**A crystal with a set minimum direct gap among crystals that contain germanium**

Which of 10 crystals that contain germanium has a minimum direct gap of 2.967 eV, within 0.100 eV? The minimum direct gap is calculated for one candidate at a time, with HSE06@PBE in GPAW. Relaxation of the structures preceded these runs and used PBE. The mean atomic mass is already known for every candidate:

| candidate | mean atomic mass (u) |
|---|---|
| Si2Ge3Sn (Imm2) | 65.46 |
| SiGeSn2O8 (Cmm2) | 38.84 |
| Hf3Ge3N8 (Imm2) | 61.82 |
| Lu2SiGeO7 (Pm) | 51.15 |
| Ge2TeSe (R-3m) | 87.96 |
| Si5GeC6 (P31m) | 23.76 |
| GeSnO4 (P2_12_12) | 42.56 |
| Si5Ge3 (Pm) | 44.79 |
| SiGeO4 (Pmmm) | 27.45 |
| HfGeO3 (cubic perovskite) | 59.82 |

Known trend for crystals that contain germanium: as mean atomic mass rises, minimum direct gap mostly falls. The choice of candidates follows this.

Starting candidate: SiGeO4, with 4.527 eV. Too high. So the next pick has a higher mean atomic mass. GeSnO4, with 42.56 u, gives 2.650 eV. The two latest results on a straight line point to a mean atomic mass near 40.01 u. Of the remaining crystals, SiGeSn2O8 is closest, with 38.84 u. It gives 2.940 eV. This crystal fits. The search is complete after three runs.